## Tuning the band gap of SiGeO4 (C2) through the strain along [001] under uniaxial stress

We determine, through calculations with PBE in GPAW, the strain along [001] under uniaxial stress at which the band gap of SiGeO4 (C2) equals 4.42 eV within 0.01 eV. Before these calculations, the structures had been relaxed with r2SCAN. Because the runs could be performed only at 0, +1.5, +3 and +4.5 %, the search for the wanted value is restricted to these settings.

The search opens with a run at +4.5 %, which gives 4.59 eV. With the first run at a limit of the range and its value too high, the search could move in one direction only. It turned next to +1.5 %, and the result was 4.45 eV. Since the last change was in the right direction but too small, we go further to 0 % and obtain 4.42 eV. This lies within the tolerance, so the search ends here.

For reference, the runs discussed so far are gathered below in the sequence in which they were performed.

```
strain (%)  band gap (eV)
4.5                  4.59
1.5                  4.45
0                    4.42
```